The task: among 11 crystals that contain aluminium, find one whose band gap is 1.21 eV, within 0.10 eV. We run r2SCAN in the unnamed code for one crystal at a time.

Here is the mean nearest-neighbour distance of each candidate, as found in earlier calculations.

```
candidate           mean nearest-neighbour distance (Å)
BaTiAl2O6 (P4/mmm)                                1.980
AlSbAs2 (P-4m2)                                   2.552
Al3In2N5 (R-3m)                                   2.114
Ba2AlRuO6 (Fm-3m)                                 2.131
Ti2AlRu (P4/mmm)                                  2.678
Sc6AlGa3N10 (Amm2)                                2.139
Al4NiPtIrRu (Pmmm)                                2.538
La2ScAlO6 (R3)                                    2.052
Y6Al2C (Fm-3m)                                    2.618
Al3Ag (Pmmm)                                      2.814
Al2SbAs (Pmn2_1)                                  2.510
```

We can lean on earlier results for crystals that contain aluminium. In those, crystals with a larger mean nearest-neighbour distance mostly had a smaller band gap. The choice follows this trend.

We begin with Ti2AlRu and get 0.00 eV.

This is too low, so we go to a crystal with a smaller mean nearest-neighbour distance. That is Al2SbAs, with 2.510 Å. Its result is 1.16 eV.

It meets the target within the tolerance. We have found our crystal.